Looking for the biaxial strain in the (001) plane that puts the density of Al3Ga2As3P2 (Cm) at 3.752 g/cm³ to within 0.007 g/cm³, using PBE calculations in VASP. The available settings are limited to 0, +1.2, +2.4 and +3.6 %, and the answer must be sought among these.

First run at +1.2 %: 3.698 g/cm³.

0 % is the next setting to try, since the current value is too low and stretching a crystal usually lowers its density. It comes out at 3.748 g/cm³.

That matches 3.752 g/cm³ within the tolerance. Search finished.